## A screen of crystals of space group Fm-3m for a chosen elastic constant C11

Which of 11 crystals of space group Fm-3m has an elastic constant C11 of 230.04 GPa, within 10.00 GPa? The elastic constant C11 is calculated for one candidate at a time with MACE-MPA-0 in MACE. The following table gives the mean nearest-neighbour distance of the candidates, as obtained in earlier calculations.

```
candidate   mean nearest-neighbour distance (Å)
Ba2HfRuO6                                 2.220
Ba2ZrTiSe6                                2.762
BaCaHf2O6                                 2.249
Ba2LuNbO6                                 2.237
Ba2ZrTiS6                                 2.637
Ba3Sb                                     3.820
KScTi2O6                                  2.091
Ba2ZrTiO6                                 2.205
BaSr3                                     4.180
Ba2TiSnO6                                 2.187
Ba2LaNbO6                                 2.274
```

In earlier results for crystals of space group Fm-3m, the elastic constant C11 mostly falls as the mean nearest-neighbour distance rises, so that a larger mean nearest-neighbour distance goes with a lower elastic constant C11. The candidates are chosen accordingly.

Starting with Ba2ZrTiSe6, the calculated elastic constant C11 is 88.15 GPa. Because the value is too low, the search turns to KScTi2O6, which has a smaller mean nearest-neighbour distance (2.091 Å). The calculation gives 348.79 GPa. The last two results, joined by a straight line, meet the target at a mean nearest-neighbour distance of about 2.397 Å. Of the remaining crystals, Ba2LaNbO6 (2.274 Å) is closest. It gives 224.87 GPa. With this result inside the tolerance, the crystal is identified, and the workflow stops after three runs.